# Searching crystals that contain tungsten for a target mean nearest-neighbour distance

Which of 10 crystals that contain tungsten has a mean nearest-neighbour distance of 2.7586 Å, within 0.0300 Å? I calculate the mean nearest-neighbour distance with CHGNet 0.3.0 in the chgnet package, one candidate at a time.

The mean atomic mass of each candidate is already known and is listed below.

<table>
<tr><th>candidate</th><th>structure</th><th>mean atomic mass (u)</th></tr>
<tr><td>IrWO4</td><td>P-42_1m</td><td>73.34</td></tr>
<tr><td>Sr2ZnWO6</td><td>P2_1/c</td><td>52.05</td></tr>
<tr><td>HfTi2WO8</td><td>Cmmm</td><td>48.84</td></tr>
<tr><td>TaW6</td><td>C2/m</td><td>183.43</td></tr>
<tr><td>WMo2</td><td>Fmmm</td><td>125.25</td></tr>
<tr><td>ZrHfW2P4</td><td>Pmm2</td><td>95.16</td></tr>
<tr><td>VWO5</td><td>Pmn2_1</td><td>44.97</td></tr>
<tr><td>MgCdW2O8</td><td>P2</td><td>52.70</td></tr>
<tr><td>Na2TiWO6</td><td>R3</td><td>37.37</td></tr>
<tr><td>WSnO5</td><td>Pmm2</td><td>54.65</td></tr>
</table>

In earlier results for crystals that contain tungsten, the mean nearest-neighbour distance mostly rises with the mean atomic mass, so a higher mean atomic mass points to a larger mean nearest-neighbour distance. I picked candidates on that basis.

The first candidate is WSnO5, with a mean nearest-neighbour distance of 1.9130 Å.

The result is too low. I move to a higher mean atomic mass and try TaW6 (183.43 u), which gives 2.7479 Å.

It matches the target of 2.7586 Å, so the search ends with this crystal.